To find which of 15 films with (11-20) faces that contain nickel had a work function of 4.299 eV (tolerance 0.040 eV), I calculated the work function candidate by candidate using SIESTA with PBEsol. Values of mean nearest-neighbour distance for all candidates were available from earlier calculations, as follows:

```
candidate        crystal structure                     film  mean nearest-neighbour distance (Å)
MnNiAs2(11-20)                   –   7 Å, Mn at the surface                                 2.40
Ni3TeSe2(11-20)                  –  10 Å, Te at the surface                                 2.37
NiSe(11-20)                      –  10 Å, Se at the surface                                 2.34
Al3NiCu(11-20)                P3m1                    4.1 Å                                 2.43
NiPdBi2(11-20)               P-3m1                    4.3 Å                                 2.60
CoNiAs2(11-20)               P-3m1                    9.0 Å                                 2.32
FeCoNi(11-20)                 P3m1                    4.9 Å                                 2.36
NiAs(11-20)                      –   7 Å, Ni at the surface                                 2.34
Al2GaNi3(11-20)                  –   8 Å, Ga at the surface                                 2.44
Al2InNi3(11-20)                  –   8 Å, In at the surface                                 2.44
Al3Ni(11-20)                  R-3m                    7.2 Å                                 2.48
NiTeSe(11-20)                 P3m1                    9.3 Å                                 2.38
Al2Ni3Sn(11-20)                  –   8 Å, Sn at the surface                                 2.44
NiCu(11-20)                   R-3m                    7.4 Å                                 2.40
Ni3Se2S(11-20)                   –   10 Å, S at the surface                                 2.30
```

Earlier results for films with (11-20) faces that contain nickel showed that those with a larger mean nearest-neighbour distance mostly had a smaller work function, so I used that to guide the choice. The search began with NiAs(11-20), for which I got 4.804 eV. The result was above the target, so the next candidate needed a larger mean nearest-neighbour distance. I chose Al3NiCu(11-20) (2.43 Å), which gave 4.463 eV. A linear estimate from the previous two results put the target at a mean nearest-neighbour distance near 2.47 Å. Next was Al3Ni(11-20), whose mean nearest-neighbour distance of 2.48 Å was the closest left, and it came out at 4.049 eV. The result was below the target, so the next candidate needed a smaller mean nearest-neighbour distance. I chose Al2GaNi3(11-20) (2.44 Å), which gave 4.325 eV. Since that was close enough to 4.299 eV, this crystal was the one sought.